The task is to find which of 8 crystals of space group P6_422 has a band gap of 1.57 eV, within 0.10 eV. The band gap is calculated for one candidate at a time, with PBEsol in GPAW. Before these calculations, all structures were relaxed with PBE.

For every candidate, the mean atomic mass is already known. It is given in the table below.

| candidate | mean atomic mass (u) |
|---|---|
| CdTe | 120 |
| CrSi2 | 36 |
| GeO2 | 35 |
| ZnTe | 96 |
| HgTe | 164 |
| WSi2 | 80 |
| SiO2 | 20 |
| MgTe | 76 |

The choice of candidates is guided by earlier results. For crystals of space group P6_422, those with a higher mean atomic mass mostly have a smaller band gap.

Candidate 1 is SiO2, with a band gap of 5.49 eV.

The value is above the target. The next candidate should have a higher mean atomic mass. CdTe has 120 u, and it gives 0.00 eV.

A linear estimate gives about 91 u for the mean atomic mass. Among the remaining crystals, ZnTe at 96 u is nearest. It gives 0.22 eV.

The result is too low. So the search turns to a lower mean atomic mass. The choice is MgTe, at 76 u. Its result is 1.55 eV.

The tolerance is met. The search ends after four runs.